Search over the biaxial strain in the (001) plane for MgAlGaO4 (Imma), target density 4.304 g/cm³, tolerance 0.008 g/cm³. Method PBEsol, program VASP. Only the following settings are open for runs: -1.5, 0, +1.5 and +3 %.

Starting at -1.5 %, the result is 4.453 g/cm³. The value is too high. Stretching a crystal usually lowers its density, so the search moves to 0 %, which gives 4.396 g/cm³. From a linear estimate through the last two points, the target lies at about +2.4 %. The nearest setting available is +3 %, which gives 4.300 g/cm³. The target was 4.304 g/cm³, and this result is within tolerance. Done.